# Finding the pressure that gives Ni3Ge (Cu3Au type) a chosen lattice parameter a

My aim was to find the pressure for which the lattice parameter a of Ni3Ge (Cu3Au type) comes to 3.5035 Å with an accuracy of 0.0030 Å. I did this with PBEsol in VASP. The settings available to me were 0, 4, 8 and 12 GPa, and no others.

I began with a run at 12 GPa, which gave 3.4686 Å. The value so far was too low. Since pressure usually shortens the lattice parameters, I moved to 4 GPa, which gave 3.5051 Å. The result is within the tolerance, which ended the search after two runs.